Among 9 crystals that contain strontium, which one has a longitudinal speed of sound of 3.711 km/s, within 0.090 km/s? GAM calculations in VASP are run for one candidate at a time.

Candidates and their known mean atomic mass:

```
candidate  structure  mean atomic mass (u)
SrB2C2        I4/mcm                    27
SrRhAs      P6_3/mmc                    88
SrCa2S3        P-3m1                    44
SrCa2Te3       P-3m1                    92
Sr2Au2AsP      P-6m2                   113
SrCa2AsN      P4/mmm                    51
SrIrAs      P6_3/mmc                   118
SrCa2SbN      P4/mmm                    61
SrCa2Se3       P-3m1                    67
```

For crystals that contain strontium, earlier results indicate that the longitudinal speed of sound is mostly lower where the mean atomic mass is higher. The search uses this to decide which candidate to try. The first candidate is SrRhAs. Its longitudinal speed of sound is 3.910 km/s. This is too high. The next candidate is SrCa2Te3, whose mean atomic mass is higher, at 92 u. It gives 3.721 km/s. This is the one that was looked for, with the target of 3.711 km/s met.